The question is at which strain along [110] under uniaxial stress the uniaxial stress of SrC2 (I4/mmm) comes to −0.89 GPa to within 0.20 GPa. It is answered by calculations with r2SCAN in VASP 6.6.1. Only the settings -2, -1, +1 and +2 % are available for the calculations.

At +1 % the first result is 0.91 GPa. At this stage the result is too high, and more stretching needs more tensile stress. Setting −2 % is therefore run next. It gives −2.18 GPa. Drawing a straight line through the two latest results puts the target near −0.7 %, so the next run is at −1 %. It gives −1.03 GPa. That lies within the tolerance, and no further runs are needed.